### Screening crystals that contain tantalum by elastic constant C33

One at a time, 14 crystals that contain tantalum are calculated with PET-OMat-S in UPET until one has an elastic constant C33 of 619 GPa, within 20 GPa. From earlier calculations, the candidates have the following values of mean nearest-neighbour distance.

| candidate | structure | mean nearest-neighbour distance (Å) |
|---|---|---|
| TiTaCo6 | P-6m2 | 2.4943 |
| Ta3Co3SiGe2 | P-6 | 2.4421 |
| TiTaCuRu | P4mm | 2.6561 |
| Ti4TaN5 | P-6m2 | 2.1611 |
| TaAl10Fe | P312 | 2.7187 |
| Ta2AgSb3 | P-4m2 | 2.8703 |
| TaNbMo6 | P4/mmm | 2.6588 |
| TaSi2Ge2C | P3m1 | 2.1884 |
| TaVWC2 | R3m | 2.1213 |
| TaNbCrN3 | P3m1 | 2.1296 |
| Ta2In3 | P4/m | 2.9140 |
| TaMoC2 | P4/mmm | 2.2124 |
| TaMo2 | P4/mmm | 2.7644 |
| TaAl6W | P-6m2 | 2.7763 |

Among crystals that contain tantalum, a larger mean nearest-neighbour distance has mostly gone with a lower elastic constant C33 in earlier results. The search uses this as a guide, within crystals that contain tantalum. TaNbMo6 is calculated first and gives 352 GPa. Below the target, so the search moves to a smaller mean nearest-neighbour distance. Ti4TaN5, with 2.1611 Å, gives 701 GPa. On a linear estimate the target needs a mean nearest-neighbour distance of about 2.2780 Å. Among the remaining candidates, TaMoC2 is closest at 2.2124 Å. Its result is 630 GPa. The crystal matches the target of 619 GPa, so no further crystals need checking.